Which of 12 crystals that contain calcium has a formation energy of -4.360 eV/atom, within 0.100 eV/atom? The formation energy is calculated for one candidate at a time, with PET-MAD-S 1.6+D3(BJ) in UPET 0.3.1.

Each candidate has a known volume per atom. These values come from earlier calculations and are listed below.

```
candidate	volume per atom (Å³)
Cs2Ca2Br3Cl3 (Pmm2)	33.70
SrCa2SnF8 (P4mm)	14.77
Ba3CaF8 (Pm-3m)	17.92
SrCaF4 (R-3m)	14.71
Ba3CaBr8 (Pm-3m)	35.52
Ca2NF (P-3m1)	15.31
CaF2 (fluorite)	13.36
CaF2 (rutile)	15.77
Ca3MgCl8 (C2/m)	26.11
CaGa2P2 (P6_3/mmc)	20.57
CaLiP (P-62m)	19.00
CaCd2As2 (P-3m1)	23.64
```

For crystals that contain calcium, earlier results help. When the volume per atom is larger, the formation energy is mostly higher as well. The choice follows this trend. For CaCd2As2, the first candidate, the calculation gives -0.760 eV/atom. The value is above the target. Next is CaF2 (fluorite), with a smaller volume per atom of 13.36 Å³. It gives -4.307 eV/atom. That is close enough to -4.360 eV/atom. The search ends after two runs.